I ask at which biaxial strain in the (0001) plane the mean nearest-neighbour distance of CdZnS2 (P3m1) reaches 2.431 Å, within 0.001 Å, and answer this with PET-OMat-S calculations in UPET. Only the settings -0.5, 0, +0.5 and +1 % could be computed, so the answer has to be chosen from among them.

I begin at 0 %, where I find 2.428 Å. At this point my result was too low. It is known that stretching a crystal usually moves its atoms apart, so the next setting I chose was +0.5 %, and it yielded 2.431 Å. The result agrees with 2.431 Å within the tolerance, which concluded the search. In total I made two runs.